**Target minimum direct gap among crystals that contain potassium**

Among 11 crystals that contain potassium, the workflow seeks one with a minimum direct gap within 0.10 eV of 2.59 eV, calculating the minimum direct gap with r2SCAN+D4 in VASP for one candidate at a time. The following volumes per atom come from earlier calculations on the candidates.

| candidate | structure | volume per atom (Å³) |
|---|---|---|
| CsKS | half-Heusler | 39.93 |
| CsKSe | half-Heusler | 44.36 |
| K2O | antifluorite | 21.35 |
| KH | rock salt | 22.26 |
| K2Se | antifluorite | 37.45 |
| KCdF3 | cubic perovskite | 16.93 |
| KMgSb | P4/nmm | 31.56 |
| KCaF3 | cubic perovskite | 17.27 |
| K3NaTe2O6 | P-3 | 17.95 |
| K4SeS | R-3m | 35.48 |
| K2IBr | P4/mmm | 34.95 |

Within crystals that contain potassium, candidates with a larger volume per atom have mostly shown a smaller minimum direct gap in earlier results, which directs the selection. First, KCaF3 is calculated. Its minimum direct gap is 7.25 eV. Next, with a larger volume per atom: CsKSe (44.36 Å³), giving 2.64 eV. The search stops here, since this crystal matches 2.59 eV.